This memo describes a search among 10 crystals of space group Cm for one with a minimum direct gap of 1.99 eV, within 0.09 eV. Candidates are calculated one by one with PBE in ABINIT.

The candidates and their formation energy, as obtained in earlier calculations, are listed in the table below.

| candidate | formation energy (eV/atom) |
|---|---|
| GaAlN2 | -0.93 |
| Sc2InBN4 | -0.78 |
| AlGaInAs3 | -0.33 |
| Mg3ZnSe4 | -1.11 |
| ScGa2InO6 | -2.07 |
| Mg3ZnO4 | -2.31 |
| Mg3ZnS4 | -1.27 |
| AlGa2In3N6 | -0.29 |
| AlGaO3 | -2.37 |
| Al3GaB2P6 | -0.34 |

For crystals of space group Cm, earlier results indicate that the minimum direct gap is mostly smaller where the formation energy is higher. This trend is used to select the next candidate.

A first calculation, for Al3GaB2P6, gives 0.71 eV. With the result too low, a candidate with a lower formation energy is selected, namely Mg3ZnSe4 at -1.11 eV/atom. It yields 2.00 eV. This is the crystal that was sought, and the search ends.